**Search over the strain along [111] under uniaxial stress for a desired volume per atom of W (bcc)**

This search looks for the strain along [111] under uniaxial stress that brings the volume per atom of W (bcc) to 15.683 Å³, with a tolerance of 0.008 Å³, using WC calculations run in GPAW. The available settings for this search are -2.25, -1.5, -0.75 and 0 %, so the answer has to be taken from these alone.

The first run, at 0 %, gives 15.787 Å³. Because stretching a crystal usually gives it more volume, a result that is too high tells us which side of the range to try next. We therefore choose −1.5 % and obtain 15.685 Å³. This is within the tolerance of the target, so the search ends here.